We sought the strain along [1-100] under uniaxial stress at which the minimum direct gap of LuAl3O6 (R3) reaches 6.635 eV, within 0.010 eV. The minimum direct gap was calculated with HSEsol in the unnamed plane-wave code. All structures were first relaxed with PBE. Only -1.6, -0.8, 0, +0.8 and +1.6 % are available as settings for the runs.

A first calculation at +0.8 % yields 6.575 eV. This is too low. To find the direction, we made a second run at +1.6 %, which gives 6.510 eV. The linear estimate is +0.06 %. The nearest setting we can use is 0 %. It gives 6.638 eV. This meets the target within the tolerance. The search required three runs.